In this part I wanted to find out at which strain along [100] under uniaxial stress the transverse strain of Si2GeO6 (C222) reaches 0.701 %, within 0.070 %. To answer this I ran calculations with rigid-ion Morse in LAMMPS. My calculations are limited to the settings -2, -1, +1 and +2 %.

I started at −1 % and got 0.331 %.

Because a crystal that is stretched in one direction usually shrinks across it, and my value was too low, I tried −2 % next and obtained 0.662 %. The result is within the tolerance, which ended the search after two runs.